The question: which of 9 crystals of space group P3 has a formation energy of -2.538 eV/atom, within 0.080 eV/atom? The formation energy is calculated with PBE in CP2K 2026.2, for one candidate at a time.

From earlier calculations we have the mean nearest-neighbour distance of all candidates. The table lists them.

```
candidate    mean nearest-neighbour distance (Å)
HfSi2GeO8                                 1.6642
LaYBr3Cl3                                 2.8885
Pd6SiGe2                                  2.5082
Zn6Te4SeS                                 2.5200
Cd6Te4SeS                                 2.7254
Zr2HfW3N6                                 2.0954
WSi2GeO8                                  1.6668
Hf3Ru3BiAs2                               2.6382
ZrSi2GeO8                                 1.6679
```

For crystals of space group P3, earlier results link mean nearest-neighbour distance and formation energy. Where the mean nearest-neighbour distance is larger, the formation energy is mostly higher too. That steers the search.

First up is Zr2HfW3N6, with a result of -1.117 eV/atom. The result is above the target. We move to HfSi2GeO8, with a smaller mean nearest-neighbour distance of 1.6642 Å. Its result is -2.540 eV/atom. That matches -2.538 eV/atom. The search ends after two runs.